The volume per atom of Sn (I4_1/amd) is to be brought to 17.64 Å³, within 0.60 Å³, by adjusting the share of Sn replaced by Si. Each run is a PET-OMAD-S calculation in UPET. Calculations are available at the following settings only: 0, 25, 62.5, 75 and 100 %.

A first run at 100 % gives 15.04 Å³. The search began at the end of the range. That first value was too low. So the remaining settings all lie on one side. Next comes 62.5 %, which gives 19.62 Å³. A straight line through the last two runs reaches the target at about 79 %. The nearest available setting, 75 %, gives 18.05 Å³. That result lies within the tolerance, and the search is complete.